Search over the biaxial strain in the (110) plane for SrTe (rock salt), target volume per atom 35.592 Å³, tolerance 0.080 Å³. Method LDA, program SIESTA. Only the following settings are open for runs: -1.2, 0, +1.2 and +2.4 %.

The first calculation, at +2.4 %, yields 36.157 Å³. Value too high at this point. Because stretching a crystal usually gives it more volume, the correction points toward 0 %. Run at 0 %: 35.042 Å³.

A straight line through the last two runs reaches the target at about +1.2 %. Nearest available setting +1.2 %: 35.597 Å³. That meets the target 35.592 Å³ within tolerance. Search stopped after three runs.

Below is a list of each run from first to last.

| strain (%) | volume per atom (Å³) |
|---|---|
| 2.4 | 36.157 |
| 0 | 35.042 |
| 1.2 | 35.597 |